Aim: find the biaxial strain in the (0001) plane at which MnZnSeS (P3m1) has a mean nearest-neighbour distance of 2.4469 Å, within 0.0010 Å. Calculations with PBE in GPAW. Available settings for the runs: -1.6, -0.8, 0, +0.8 and +1.6 %. No other values can be run.

The first calculation, at 0 %, yields 2.4377 Å.

The value is too low. Stretching a crystal usually moves its atoms apart, so the search moves to +0.8 %, which gives 2.4426 Å.

The last two runs, joined by a straight line, put the target near +1.50 %. At +1.6 %, the nearest setting, the result is 2.4468 Å.

The target was 2.4469 Å, and this result is within tolerance. Done.